Calculations with PBE in Quantum ESPRESSO tell us at which biaxial strain in the (001) plane the density of Zr2HfTiO8 (Cmm2) equals 5.82 g/cm³ within 0.01 g/cm³. The available runs use 0, +0.8, +1.6 and +2.4 %, and nothing lies in between.

We start at +1.6 % and obtain 5.89 g/cm³. The current result is too high. Since stretching a crystal usually lowers its density, the next run moves to +2.4 %, which gives 5.82 g/cm³. This lies within the tolerance, so the search stops after two runs.